Problem: at which biaxial strain in its plane does the minimum direct gap of Tl2ICl (single layer) reach 2.64 eV, within 0.02 eV? Calculations with PBE in GPAW answer this. Only the following settings are available for calculation: 0, +1.5, +3 and +6 %.

First run: 0 %, result 2.20 eV.

The first run lies at a limit of the range, and its result is too low. Only one direction is left. The run at +1.5 % gives 2.33 eV.

From the last two runs, a straight line puts the target near +5.1 %. Taking the closest setting, +6 %, gives 2.63 eV.

The result lies within the tolerance, and the search stops here, after three runs.